Our target is a minimum direct gap of 1.116 eV, with a tolerance of 0.100 eV. The candidates are 12 crystals that contain germanium. We compute their minimum direct gaps one by one with LDA in GPAW. Before these calculations, all structures had been relaxed with rev-vdW-DF2.

Each candidate's mean atomic mass is given below. These values are known before the search begins.

```
candidate    structure  mean atomic mass (u)
Ge4TeSe3          P4mm                  81.9
GeSnS2          Pmn2_1                  63.9
GeSnS2            P4mm                  63.9
Ge2SbS2I3         Cmcm                  89.0
Ge4Se3S           P2_1                  69.9
Sc2Ge2S5         P-3m1                  43.9
ZnGeO2          P4/nmm                  42.5
Y2GeSb2Te7        P3m1                 115.6
MgSi2GeO6           R3                  24.9
GeF2        P2_12_12_1                  36.9
MgCdGe2O4         P4mm                  43.2
GeSnPb2S4           Pm                  91.7
```

Among crystals that contain germanium, a higher mean atomic mass mostly goes with a smaller minimum direct gap. This is known from earlier results. It helps us choose the next candidate.

The first candidate is Ge2SbS2I3. Its minimum direct gap comes out as 0.600 eV. The result falls short of the target. The next candidate should have a lower mean atomic mass. We take Ge4TeSe3, whose mean atomic mass is 81.9 u, and obtain 0.536 eV. The rule of thumb fails for Ge4TeSe3. Its result lies further from the target. The mean atomic mass is only a rough guide, and we continue. We are below the target. We therefore move to a lower mean atomic mass. The candidate Ge4Se3S has 69.9 u and gives 0.908 eV. Too low. Next comes GeSnS2 (Pmn2_1), with a lower mean atomic mass of 63.9 u. It yields 1.087 eV. The value 1.087 eV for GeSnS2 (Pmn2_1) lies within the tolerance. So GeSnS2 (Pmn2_1) is the answer, found after four runs.